Our goal is an ionisation energy of 4.334 eV, within 0.200 eV, among 11 films that contain germanium. We run HSE06@PBE in GPAW on one candidate at a time. The geometries come from an earlier relaxation with PBEsol.

Here are the band gaps of the candidates, all from earlier calculations.

```json
[
  {"candidate": "GePbSeS(110)", "crystal structure": "Pmn2_1", "film": "7.6 Å", "band gap (eV)": 1.1},
  {"candidate": "GeSnTeSe(11-20)", "crystal structure": "R3m", "film": "4.2 Å", "band gap (eV)": 1.2},
  {"candidate": "HfGeO4(100)", "crystal structure": "Cmmm", "film": "9.8 Å", "band gap (eV)": 2.4},
  {"candidate": "SiGeO4(001)", "crystal structure": "C2", "film": "12.7 Å", "band gap (eV)": 4.8},
  {"candidate": "Ge2PbSe3(001)", "crystal structure": "–", "film": "9 Å, Ge at the surface", "band gap (eV)": 1.1},
  {"candidate": "ZrGeTe4(110)", "crystal structure": "Cmc2_1", "film": "11.5 Å", "band gap (eV)": 1.1},
  {"candidate": "Zn2GeO4(110)", "crystal structure": "I-42d", "film": "10.1 Å", "band gap (eV)": 3.5},
  {"candidate": "GeO2(001)", "crystal structure": "rutile", "film": "11.6 Å", "band gap (eV)": 2.4},
  {"candidate": "ZnGeN2(010)", "crystal structure": "Pna2_1", "film": "9.6 Å", "band gap (eV)": 3.0},
  {"candidate": "ZnTl2GeSe4(100)", "crystal structure": "I-42m", "film": "7.9 Å", "band gap (eV)": 1.4},
  {"candidate": "Si2Ge(010)", "crystal structure": "Imma", "film": "11.7 Å, H-capped", "band gap (eV)": 1.5}
]
```

Within films that contain germanium, earlier results link the two properties. Crystals with a larger band gap mostly have a higher ionisation energy, and we pick the next candidate with this in mind.

We start with ZnGeN2(010), which gives 6.968 eV. That is too high, so we move to a crystal with a smaller band gap: ZnTl2GeSe4(100), at 1.4 eV. It gives 6.162 eV. Since the result is too high, the next candidate should have a smaller band gap. We take GePbSeS(110) (1.1 eV) and get 4.448 eV. Its value is close enough to 4.334 eV, which makes it the crystal we wanted. The search took three runs.